## Finding the number of layers at which SnO (P4/nmm) reaches a target ionisation energy

The question: at which number of layers does the ionisation energy of SnO (P4/nmm) reach 4.386 eV, within 0.050 eV? We answer it with rev-vdW-DF2 calculations in VASP. Only 1, 2, 3 and 5 layers can be used as settings.

First run: 1 layer. Result: 5.599 eV. The first run used the setting at one end of the range, and its value came out too high. Only settings on one side remain, so 3 layers is next. It gives 4.540 eV.

Not far enough yet. The next run goes on to 5 layers. It gives 4.412 eV. The result lies within the tolerance, so the search is over.